**Finding the share of Ag replaced by Li that gives AgF (CsCl type) the wanted lattice parameter a**

Here we search for the share of Ag replaced by Li at which the lattice parameter a of AgF (CsCl type) equals 2.967 Å to within 0.020 Å, using PBEsol in VASP. Calculations are only available at the following settings: 0, 50, 75 and 100 %.

To begin with, we calculate at 100 % and get 2.518 Å. A first run at the outermost setting gave a value that was too low. The only way to go from there is toward the other end, so we tried 75 % next and got 2.737 Å. The linear estimate from the last two runs is about 49 %. The nearest setting we can use is 50 %, and it gives 2.843 Å. Following a straight line through the last two runs, the target falls at about 21 %. So the next run is at 0 %, the nearest available setting, giving 2.953 Å. This meets the target of 2.967 Å within the tolerance, so no further runs are needed.